## Screening of sheets that contain sulfur for a chosen electron affinity

To find which of 16 sheets that contain sulfur has an electron affinity of 5.0 eV within 0.1 eV, I calculated the candidates one by one using VASP at the PBE+D3(BJ) level. The band gap of each candidate is known from earlier calculations and is listed in the following table.

| candidate | form | band gap (eV) |
|---|---|---|
| TiWMoS6 | single layer | 0.3 |
| HfS3 | single layer | 1.1 |
| HfS2 | parallel, S over S | 1.1 |
| Pd3P2S8 | 2 layers | 1.6 |
| ZrSeS | turned 180°, S over S | 0.6 |
| HfPt2S6 | single layer | 1.3 |
| In8Te2Se5S | single layer | 1.5 |
| SnP2S6 | 2 layers | 1.3 |
| InS | parallel, S over S | 1.5 |
| P2S3 | single layer | 2.2 |
| Zr2HfSnS8 | 2 layers | 0.8 |
| ZnPS3 | 2 layers | 2.2 |
| Zr2PtSnS8 | 2 layers | 1.1 |
| WMoS4 | single layer | 1.8 |
| TaReS4 | single layer | 1.3 |
| Bi2Se2S | single layer | 1.0 |

Among sheets that contain sulfur, a larger band gap has mostly gone with a smaller electron affinity in earlier results. This guided the choice of candidates.

1. I began with P2S3, which gave 3.4 eV.
2. To bring the value up, I chose Zr2HfSnS8, whose band gap is smaller at 0.8 eV. Its result was 5.6 eV.
3. With the result too high, a larger band gap was called for, and HfPt2S6 (1.3 eV) came next, giving 4.7 eV.
4. As the result was below the target, the next candidate needed a smaller band gap. HfS3, with 1.1 eV, gave 4.8 eV.
5. This is too low, so I turned to a crystal with a smaller band gap: Bi2Se2S, whose band gap is 1.0 eV. It gave 5.0 eV.

That places the crystal within the tolerance, and the search among the candidates ended there.